I ask at which pressure the density of states near the Fermi level of ZnCu2PbSe4 (I-4) reaches 0.246 states/eV per atom, within 0.004 states/eV per atom, and answer this with PBEsol calculations in GPAW 26.7.0. The structures used here had been relaxed beforehand with r2SCAN, a different method. The settings available to me were 0, 2, 4 and 6 GPa, and I have no results in between.

My first run, at 6 GPa, gives 0.223 states/eV per atom. My first result, obtained at one limit of the settings, was below the target. With only one direction left to explore, I ran 2 GPa next and obtained 0.274 states/eV per atom. Following a straight line through the last two runs, the target should lie near 4.2 GPa. The nearest available setting, 4 GPa, gives 0.246 states/eV per atom. This is close enough to 0.246 states/eV per atom to meet the tolerance, and I stopped there.